Problem: find the biaxial strain in the (010) plane for which the calculated strain normal to the plane of LaSc3O6 (Imm2) lies within 0.090 % of -0.844 %. Method: r2SCAN, in VASP. Only the following settings are available for runs: -1, -0.5, +0.5 and +1 %.

The run at +0.5 % comes first and gives -0.444 %.

Our current result is too high. We know that a crystal that is stretched in a plane usually gets thinner across it, and this tells us to move to +1 %. There the value is -0.863 %.

We have reached the target of -0.844 % within the tolerance, which ends the search.